Finding a crystal with a chosen band gap among crystals of space group Pmm2 that contain sulfur

This section searches 12 crystals of space group Pmm2 that contain sulfur for a band gap of 2.190 eV within 0.070 eV. Each candidate is calculated in turn with PBEsol in the unnamed code. Each candidate comes with a known mean atomic mass, collected in the table below.

| candidate | mean atomic mass (u) |
|---|---|
| HgPbSeS | 130 |
| Zr4SO7 | 42 |
| BeCdSeS | 58 |
| Hg4SeS3 | 122 |
| Sr2InSbS6 | 60 |
| Zn2Hg2Te3S | 118 |
| MgCdSeS | 62 |
| ZnHg3Te3S | 135 |
| Nb2SeS | 74 |
| Zn4Te3S | 85 |
| MgZn5S6 | 45 |
| Zn3HgTe3S | 101 |

The choice follows a trend from earlier results for crystals of space group Pmm2 that contain sulfur: where the mean atomic mass is higher, the band gap is mostly smaller.

We calculate ZnHg3Te3S first and obtain 0.000 eV. The result is too low. A lower mean atomic mass points to MgZn5S6, with 45 u, and the calculation gives 2.212 eV. With this value within the tolerance, the search has found its crystal after two runs.